To find the biaxial strain in its plane at which InSiTe3 (single layer) has an ionisation energy of 5.41 eV, within 0.02 eV, a series of r2SCAN calculations was run in VASP. Runs can be performed at -3, -1.5, 0, +1.5 and +3 %, and at no settings in between.

We start at 0 %, where the calculation yields 5.51 eV.

To learn which way the value moves, a second run is made at -1.5 %, since the result so far is too high. This run gives 5.40 eV.

This meets the target of 5.41 eV within the tolerance, so the search stops after two runs.